# Matching a target minimum direct gap within crystals that contain lanthanum

Using PBEsol in the unnamed code, candidates among 13 crystals that contain lanthanum are calculated one by one until one has a minimum direct gap within 0.10 eV of 2.26 eV. Known formation energies of the candidates, from earlier calculations, are listed below.

| candidate | structure | formation energy (eV/atom) |
|---|---|---|
| KLaTi2O6 | I-42m | −3.1103 |
| La2ScAlO6 | P4/mmm | −3.3885 |
| La2NbVO8 | I-4 | −3.1234 |
| La2Ag2Si3O10 | I4/mmm | −2.4431 |
| La3Lu3Ga2O10 | Fmm2 | −2.8064 |
| LaLuO3 | Pnma | −3.5416 |
| LaLuAl2O6 | P4/nbm | −3.3298 |
| NaLaSn2O6 | P4/mmm | −2.1508 |
| LaNbO4 | P2/c | −3.2078 |
| LaTaPb2O6 | I4/m | −2.3034 |
| La2Si2O7 | P2_1/m | −3.2618 |
| LaScAl2O6 | P-3m1 | −3.1549 |
| LaNbS4 | I4_1/a | −1.3442 |

Earlier results for crystals that contain lanthanum show that those with a higher formation energy mostly have a smaller minimum direct gap. This guides the choice of the next candidate.

1. Starting with La2Si2O7, the result is 4.90 eV.
2. Too high. Next is NaLaSn2O6, chosen for its higher formation energy of −2.1508 eV/atom, and it gives 2.22 eV.

After two runs, NaLaSn2O6 gives 2.22 eV and so meets the target of 2.26 eV.